Calculations with PBEsol in the unnamed code are used to find the thickness of a film with (11-20) faces at which Si3Ge2SnC2 (P3m1) attains a mean nearest-neighbour distance of 2.0824 Å, to within 0.0030 Å. Runs can be carried out at 3.6, 5.4, 7.2 and 9 Å, and at no other setting.

The first run, at 5.4 Å, gives 2.0621 Å. The result lies below the target. Since one run alone does not indicate the direction, a second run follows at 3.6 Å, giving 2.0235 Å. Reversing the direction of the last step, the next run at 9 Å gives 2.0843 Å. This value lies within the tolerance of the target, so the search stops here.